Which of 10 films that contain potassium has an ionisation energy of 2.421 eV, to within 0.100 eV? Calculations with HSE06 in VASP, one candidate at a time, answer this. The geometries used here come from an earlier relaxation with PBE. The band gap of each candidate is already known from earlier calculations and is listed below.

```
candidate,crystal structure,film,band gap (eV)
K2IBr(110),P4/mmm,14.8 Å,4.3
RbKAu2(110),Heusler,8.7 Å,1.0
K4NaCl5(100),C2/m,6.4 Å,4.1
K6BrCl5(110),P2/m,7.9 Å,4.5
Rb2KF3(001),–,"8 Å, Rb at the surface",6.1
KNa2F3(001),–,"8 Å, Na at the surface",6.6
K2HCl(11-20),R-3m,8.6 Å,3.8
KCl(110),rock salt,11.3 Å,5.5
KYS2(11-20),R-3m,4.1 Å,4.0
K3P(0001),P6_3/mmc,20.3 Å,0.7
```

For films that contain potassium, previous results suggest that the ionisation energy is usually higher when the band gap is larger. This steers the search.

Starting with RbKAu2(110), the result is 3.684 eV.

Since the value is too high, a crystal with a smaller band gap comes next. That is K3P(0001), at 0.7 eV, and it yields 2.408 eV.

This is the crystal in question, found after two runs.